Tuning the mean nearest-neighbour distance of GeSn3O8 (C2/m) by biaxial strain in the (001) plane

At which biaxial strain in the (001) plane does the mean nearest-neighbour distance of GeSn3O8 (C2/m) reach 2.0102 Å, within 0.0020 Å? We answered this with calculations using PET-OMat-S in UPET. The available runs are restricted to -3, -1.5, 0, +1.5 and +3 %, and intermediate settings were not computed.

We started at 0 %, which gives 1.9911 Å.
The value so far is too low, and since stretching a crystal usually moves its atoms apart, the next run moved to +3 %, which gave 2.0105 Å.
The target, 2.0102 Å, is thus reached within the tolerance after two runs, and the search ends.